The question is at which biaxial strain in the (0001) plane the strain normal to the plane of Ta4Nb3C7 (R-3m) reaches -1.14 %, within 0.20 %. Calculations with PBEsol in Quantum ESPRESSO 7.5 answer it. Runs are available only at -3, -1.5, +1.5 and +3 %.

The first run, at -3 %, gives 2.32 %. The last result was too high. The next setting was chosen on the side indicated by a known effect. That effect is that a crystal that is stretched in a plane usually gets thinner across it. With -1.5 %, the value is 1.14 %.

A straight line through the last two runs reaches the target at about +1.4 %. The nearest available setting is +1.5 %. It gives -1.09 %. This value lies close enough to the target of -1.14 %. The search is complete.